The task is to find, among 12 crystals of space group R3, a crystal with a minimum direct gap of 0.997 eV, within 0.100 eV. The minimum direct gap is computed for one candidate after another, using PBE in VASP. For each candidate, the formation energy is known from earlier work. We list them here.

```
candidate	formation energy (eV/atom)
AlIn2N3	-0.34
Li2NbPS6	-0.65
LaY3O6	-3.52
NaLiNbSbS6	-0.71
NaLiTaNbS6	-0.92
LiTa2AgO6	-2.34
CrAg6SiO8	-1.01
Ru8Si7Ge	-0.58
CaZnSn2O6	-1.88
Ti2AgSbO6	-2.14
Hf2AgSbO6	-2.36
LiGaSn2O6	-1.71
```

Earlier results for crystals of space group R3 show a trend. Those with a higher formation energy mostly have a smaller minimum direct gap. We use this to guide the choice. The first candidate is LiTa2AgO6. Its minimum direct gap comes out as 2.384 eV. That value is too high. A higher formation energy should help, so we try CrAg6SiO8 (−1.01 eV/atom). The result is 1.086 eV. This lies within the tolerance. The search therefore stops at this crystal.